## Finding the strain along [100] under uniaxial stress at which Sr2ScNbO6 (I4/m) reaches a target mean nearest-neighbour distance

Target: a mean nearest-neighbour distance of 2.132 Å for Sr2ScNbO6 (I4/m), within 0.001 Å. Setting to vary: strain along [100] under uniaxial stress. Each value is calculated with LAK in VASP 6.6.1. The setting is limited to a fixed set. It can take -1.5, 0, +1.5 and +3 %, and nothing in between.

The first run is at +1.5 %. It gives 2.140 Å. We try −1.5 % next, because the value is too high and stretching a crystal usually moves its atoms apart. The run gives 2.132 Å. This is within the tolerance. The search ends after two runs.